My aim was a crystal with an electron affinity of 3.9 eV, within 0.1 eV, chosen from 9 films with (100) faces. I calculated each candidate's electron affinity in turn with HSE06 in the unnamed code. Before these calculations, I had relaxed the crystal structures with PBEsol.

Earlier calculations already give the band gap of each candidate, and I have collected them in the table below.

\begin{tabular}{lrrr}
\hline
candidate & crystal structure & film & band gap (eV) \\
\hline
PbClF(100) & P4/nmm & 6.1 Å & 4.36 \\
Cs3Rb3IBr2Cl3(100) & Cmm2 & 8.7 Å & 4.67 \\
Na3LiAgBr2Cl3(100) & Imm2 & 6.0 Å & 2.95 \\
SrO2(100) & – & 10 Å, O at the surface & 4.00 \\
AlIn2Sb2As(100) & Imm2 & 6.6 Å & 0.65 \\
AlGaInSb3(100) & Imm2 & 6.7 Å & 0.43 \\
Y2O3(100) & C2/m & 18.2 Å & 4.82 \\
Sr2SeO3(100) & – & 10 Å, Se at the surface & 2.66 \\
Sc4AlN5(100) & I4/m & 13.9 Å & 1.52 \\
\hline
\end{tabular}

Earlier results offer a useful hint for films with (100) faces. Those with a larger band gap mostly have a smaller electron affinity, so I chose with that in mind. The search opens with Cs3Rb3IBr2Cl3(100), whose electron affinity turns out to be 1.1 eV. Falling short of the target, I turned to a crystal with a smaller band gap, Sc4AlN5(100) at 1.52 eV. It gives 2.7 eV. The value is too low, so the next candidate has a smaller band gap: AlGaInSb3(100), at 0.43 eV, giving 4.5 eV. Drawing a straight line through the last two results, I expect the target near a band gap of 0.79 eV. The closest candidate left is AlIn2Sb2As(100), at 0.65 eV, which gives 4.4 eV. The window I ended up with runs from 0.65 eV to 1.52 eV. That is where the band gap of the crystal I wanted ought to fall, given the rule I followed and the numbers from four runs. But none of the candidates I had yet to try has a band gap inside it. The closest was AlIn2Sb2As(100), at 4.4 eV.